# The biaxial strain in the (110) plane required for a chosen volume per atom in InAgS2 (I-42d)

At which biaxial strain in the (110) plane does the volume per atom of InAgS2 (I-42d) come to 25.928 Å³, to within 0.060 Å³? We answer this question with PET-OMat-S calculations in UPET. Only the settings 0, +1, +2 and +3 % may be used for runs. Intermediate values are not accessible.

At +3 %, the initial run gives 26.033 Å³.

Because stretching a crystal usually gives it more volume, a result that is too high tells us on which side of the current setting to look. The next run uses +2 % and yields 25.750 Å³.

The settings +2 % and +3 % are neighbours, and their results bracket the target of 25.928 Å³. Neither result, however, lies within the tolerance. The closer of the two is +3 %, with 26.033 Å³. A straight line between the two results reaches the target at about +2.6 %.